### La2SnPbO6 (R-3): finding the biaxial strain in the (0001) plane that gives a chosen minimum direct gap

Which biaxial strain in the (0001) plane puts the minimum direct gap of La2SnPbO6 (R-3) at 2.653 eV, within 0.020 eV? Calculations with LDA in CP2K settle it. Runs are only available at -1, 0, +1 and +2 %.

First run at -1 %, result 2.752 eV. The value from the first run, at the edge of the available settings, is too high. That leaves one direction only, and 0 % gives 2.644 eV. That is close enough, so the search stops after two runs. An interpolation between the runs puts exactly 2.653 eV at about -0.08 %.